Which of 11 crystals that contain aluminium reaches a band gap of 3.14 eV, within 0.10 eV? We compute candidates one by one using r2SCAN+rVV10 in VASP. Before these calculations, another method, rev-vdW-DF2, relaxes the crystal structures.

The mean atomic mass is already known for every candidate:

| candidate | structure | mean atomic mass (u) |
|---|---|---|
| AlInBN3 | Cmcm | 32 |
| AlB3P2N2 | Cm | 19 |
| AlGaBN3 | Cmcm | 25 |
| Al5BN6 | P-62m | 19 |
| AlBN2 | P-62m | 16 |
| AlBAs2 | P-62m | 47 |
| Ti2AlFeO6 | Pmm2 | 27 |
| Al4SnC2 | R3m | 36 |
| AlBN2 | Cm | 16 |
| AlGa2B3N6 | R3 | 24 |
| Al3B2AsN6 | P3m1 | 22 |

Among crystals that contain aluminium, a higher mean atomic mass mostly goes with a smaller band gap, according to earlier results. The search uses this to pick candidates.

AlInBN3 goes first, with a band gap of 1.54 eV. Too low. We pick AlB3P2N2 with a lower mean atomic mass of 19 u and obtain 0.97 eV. The value for AlB3P2N2 drifts away from the target. The mean atomic mass guides the search only in part, and we proceed. Since the value is too low, we try AlBN2 (P-62m), which has a lower mean atomic mass (16 u). Result: 3.07 eV. This crystal is the one the search looks for, so it stops here.